The question is which of 14 crystals that contain selenium has a band gap of 3.96 eV, within 0.20 eV. The band gap is calculated with mBJ in VASP, one candidate at a time. For the structures themselves, a prior relaxation with PBEsol was used. Below is the mean atomic mass of each candidate, which is known in advance.

| candidate | mean atomic mass (u) |
|---|---|
| MgCd3Se4 (P-43m) | 85 |
| Zn6TeSe3S2 (C2) | 68 |
| CsNaSe (P4/nmm) | 78 |
| Y2TeSe2 (I-4m2) | 93 |
| Mg6TeSe3S2 (C2) | 48 |
| Mg7Se6S (Imm2) | 48 |
| GeSb2Te2Se2 (Imm2) | 104 |
| Ga2Cu2SeS3 (C2) | 55 |
| OsSnSe (Pmn2_1) | 129 |
| Rb2CdSeSO6 (R3m) | 45 |
| Mn2SeO (P-4m2) | 51 |
| ZnSe2 (Pa-3) | 74 |
| Sn2Bi2Te4Se (Cm) | 138 |
| Na2MgSe2 (Ibam) | 46 |

Going by earlier results for crystals that contain selenium, those with a higher mean atomic mass mostly have a smaller band gap. This guides which one to try. First up is Mg6TeSe3S2, which gives 3.70 eV. Since the result is below the target, I picked Rb2CdSeSO6, with a lower mean atomic mass of 45 u, and got 5.74 eV. With the last result too high, Na2MgSe2 follows (mean atomic mass 46 u, which is higher), and it gives 3.98 eV. With that, the search is over, since this crystal meets the target within tolerance.